# Finding the biaxial strain in the (010) plane that gives Al4SbAs2P (Pm) a chosen band gap

The question here is at which biaxial strain in the (010) plane the band gap of Al4SbAs2P (Pm) reaches 1.429 eV, within 0.007 eV. We answer it with HSE06@PBE calculations in GPAW 26.7.0. The crystal structures were relaxed beforehand with PBEsol, and these calculations start from those structures. Keep in mind that runs are possible only at -2.25, -1.5, -0.75 and 0 %, and at no other setting.

A first run at 0 % gives 1.565 eV.

Starting at the edge of the available settings gave a value above what we want. Nothing lies past that edge, so the search can only continue inward, with -1.5 %. That run gives 1.493 eV.

If we draw a straight line through the last two points, it hits the target near -2.83 %. So we run at -2.25 %, the closest available setting, and get 1.431 eV.

That is within the tolerance of the target, so the search ends here.